## Biaxial strain in the (001) plane as a handle on the band gap of Ga3In2As5 (Imm2)

Here's a search for the biaxial strain in the (001) plane at which Ga3In2As5 (Imm2) has a band gap of 0.57 eV (tolerance 0.02 eV). All runs are HSE06, done in VASP 6.6.1. The crystal structures were relaxed beforehand with a different method, r2SCAN. For reference, the setup only allows runs at 0, +1, +2 and +3 %.

I started at 0 % and got 0.80 eV. That first value was too high, and because it came from the setting at the edge of the range, there's just one direction left to try. +1 % came next and gave 0.72 eV.

A straight-line fit to the last two runs points to about +2.9 %. The nearest setting is +3 %, with a result of 0.44 eV. The linear estimate from the last two runs is about +2.1 %. I used the nearest available setting, +2 %, and got 0.58 eV. So the answer is +2 %, where the value comes out at 0.58 eV (0.57 eV wanted), after four runs.

The table below gathers every run from the steps above, in chronological order.

```
strain (%)  band gap (eV)
0                    0.80
1                    0.72
3                    0.44
2                    0.58
```